# Locating a crystal of required band gap among crystals with the zinc-blende structure

Problem: from 11 crystals with the zinc-blende structure, find a crystal with a band gap of 4.704 eV (tolerance 0.100 eV). The band gap is computed with rVV10 in the unnamed code for one candidate at a time.

The mean nearest-neighbour distance of each candidate is known from earlier calculations and is listed below.

```json
[
  {"candidate": "SnS", "mean nearest-neighbour distance (Å)": 2.8239},
  {"candidate": "BP", "mean nearest-neighbour distance (Å)": 1.9768},
  {"candidate": "GeTe", "mean nearest-neighbour distance (Å)": 2.9320},
  {"candidate": "SnO", "mean nearest-neighbour distance (Å)": 2.3791},
  {"candidate": "SiC", "mean nearest-neighbour distance (Å)": 1.9027},
  {"candidate": "GaN", "mean nearest-neighbour distance (Å)": 1.9795},
  {"candidate": "GeSn", "mean nearest-neighbour distance (Å)": 2.7087},
  {"candidate": "BN", "mean nearest-neighbour distance (Å)": 1.5755},
  {"candidate": "AlN", "mean nearest-neighbour distance (Å)": 1.9100},
  {"candidate": "GeS", "mean nearest-neighbour distance (Å)": 2.6463},
  {"candidate": "BAs", "mean nearest-neighbour distance (Å)": 2.0933}
]
```

For crystals with the zinc-blende structure, earlier results suggest that a larger mean nearest-neighbour distance usually comes with a smaller band gap, so the choice follows that trend.

1. The search begins with SnO, and the result is 0.000 eV.
2. The last value is too low. Choosing a smaller mean nearest-neighbour distance leads to BN, with a mean nearest-neighbour distance of 1.5755 Å, which gives 4.678 eV.

Its result lies within the tolerance, so this is the crystal that was looked for.